The question is which biaxial strain in the (0001) plane brings the minimum direct gap of PtSnS4 (P-3m1) to 2.60 eV, within 0.02 eV. Each run uses PBE0 in VASP. Structures were relaxed beforehand with PBE+D3(BJ). Runs can be made at 0, +0.75, +1.5 and +2.25 % and at no other settings.

The first run, at 0 %, gives 2.83 eV. The first run used the extreme setting and gave a value that is too high, so only settings on one side remain. The next is +0.75 %, which gives 2.71 eV. The last two runs, joined by a straight line, point to about +1.44 %. +1.5 % is the closest available and gives 2.61 eV. This is within tolerance of the target, 2.60 eV, and the search ends after three runs.